Goal of this workflow: a density of 7.911 g/cm³ (within 0.004 g/cm³) for Hg5Te4Se (Cm), reached by adjusting the biaxial strain in the (001) plane. Each run is a PBEsol calculation in VASP. Only the following settings are available for runs: -0.5, 0, +0.5 and +1 %.

To begin, we calculate at +0.5 %. The result is 7.885 g/cm³. So far the value is too low, and stretching a crystal usually lowers its density. That points to -0.5 % as the next setting, and it gives 7.944 g/cm³. From the last two runs, a linear estimate lands at about +0.06 %. The closest setting we have is 0 %. There the value is 7.913 g/cm³. The result falls within the tolerance, which completes the search.